We want to find the strain along [001] under uniaxial stress at which Li3Au (Fm-3m) has a uniaxial stress of -0.41 GPa, give or take 0.03 GPa. To get there we run PBE calculations in SIESTA 5.4.2. Keep in mind that runs are possible only at -3, -1.5, +1.5 and +3 %, and at no other setting.

A first run at +3 % gives 0.24 GPa. The value so far is too high. We know that more stretching needs more tensile stress, so the next setting should be on the side this points to. That is -1.5 %, and it gives -0.20 GPa. Putting a straight line through the last two results puts the target at roughly -3.6 %. The closest setting is -3 %, and there we get -0.40 GPa. This result is close enough to the target of -0.41 GPa, which ends the search.